Here we search for the share of Ta replaced by Bi that gives Ta2O5 (Cmmm) a lattice parameter a of 3.8934 Å, within 0.0040 Å, using MACE-MPA-0 in MACE 0.3.16. Keep in mind that runs can be done at 0, 8.33, 12.5 and 25 % and nowhere in between.

The search begins at 8.33 %, which gives 3.9253 Å. We are too high, and a single run says nothing about the direction. So we also run at 12.5 %, which gives 3.9382 Å. The value moved the wrong way. On the other side, at 0 %, it is 3.8946 Å. The result is within the tolerance, so no more runs are needed. The search took three runs.

The table below lists all runs described above, in the order in which they were made.

| share replaced (%) | a (Å) |
|---|---|
| 8.33 | 3.9253 |
| 12.5 | 3.9382 |
| 0 | 3.8946 |